The aim of this series of runs is to find the strain along [111] under uniaxial stress at which the density of Li2Se (antifluorite) reaches 2.86 g/cm³, within 0.01 g/cm³. Each run is a PET-MAD-S 1.6 calculation in UPET. Runs can be carried out at -2, -1, 0, +1 and +2 % and at no other settings.

The first run, at 0 %, gives 2.88 g/cm³. The value so far was too high, and since stretching a crystal usually lowers its density, the search moved to +1 %, which gave 2.86 g/cm³. At +1 % the calculation gives 2.86 g/cm³, close enough to 2.86 g/cm³, and the search ends after two runs.